# Reaching a target in-plane stress in WMoTe2Se2 (P2_1/m) by adjusting the biaxial strain in the (001) plane

The question here is at which biaxial strain in the (001) plane the in-plane stress of WMoTe2Se2 (P2_1/m) reaches -3.001 GPa, within 0.300 GPa. We answer it with PBE+D3(BJ) calculations in VASP 6.6.1. The available settings are limited to -1.6, -0.8, +0.8 and +1.6 %.

At +0.8 %, the first calculation yields 1.291 GPa. Our current value is too high, and more stretching needs more tensile stress. The search therefore moves to -1.6 %, which gives -2.878 GPa. That is within the tolerance, so the search ends here.